## Which of the crystals of space group I-42m has the wanted band gap

Among 10 crystals of space group I-42m, we search for a band gap of 1.9 eV, with a tolerance of 0.1 eV. The band gap is calculated for one candidate after another, with HSE06@PBE in GPAW 26.7.0. Before these calculations, the structures had been relaxed with a different method, PBEsol. Below is the known mean atomic mass for each candidate.

```
candidate    mean atomic mass (u)
Al4AsP3                        34
KAg2SbTe4                     111
CdAg2SiSe4                     84
NaAg2SbTe4                    109
NaAg2PS4                       50
Al3InP4                        40
GaAl3As4                       56
BaSrTa2N2O4                    68
LiGa2AgS4                      48
AlGa2InP4                      51
```

The choice was guided by earlier results for crystals of space group I-42m. In that group, those with a higher mean atomic mass mostly have a smaller band gap.

Our first candidate is KAg2SbTe4, with a calculated band gap of 0.8 eV. The value is too low, so the next crystal needs a lower mean atomic mass. We try GaAl3As4 (56 u) and get 2.1 eV. A straight line through the last two results puts the target at a mean atomic mass of about 64 u. Of the crystals left, BaSrTa2N2O4 comes closest, at 68 u. It gives 1.9 eV. This result is within the tolerance, so the search is over. This is the crystal we wanted.